## Matching a target band gap within crystals that contain lutetium

The question is which of 11 crystals that contain lutetium reaches a band gap of 4.95 eV within 0.20 eV. Each candidate gets its own LAK calculation in VASP. The geometries come from an earlier relaxation with PBE.

Below are the candidates with their known mean atomic mass.

```
candidate  structure  mean atomic mass (u)
Lu2O3          P-3m1                  79.6
LuAlO3           R3c                  50.0
LuY3O6            R3                  53.8
Lu2Ga3In3       Pmm2                 112.9
La3LuO6           Cm                  68.8
LuFeBiO       P4/nmm                 113.9
LuSc2AlO6     P4/mmm                  38.8
Lu3GaO6           R3                  69.1
Lu2In3Sn3       Pmm2                 131.3
LuSc2N3         Immm                  51.2
Lu6InAu         Pm-3                 170.2
```

For crystals that contain lutetium, earlier results suggest that the band gap is mostly smaller when the mean atomic mass is higher. I pick the next candidate with this in mind.

Starting with LuAlO3, I obtain a band gap of 6.10 eV. To bring the value down I go to a higher mean atomic mass: La3LuO6 at 68.8 u gives 4.40 eV. That is too low, so I take a crystal with a lower mean atomic mass: LuY3O6, with 53.8 u. It gives 5.13 eV. The result is close enough to 4.95 eV, which makes this the crystal I was after.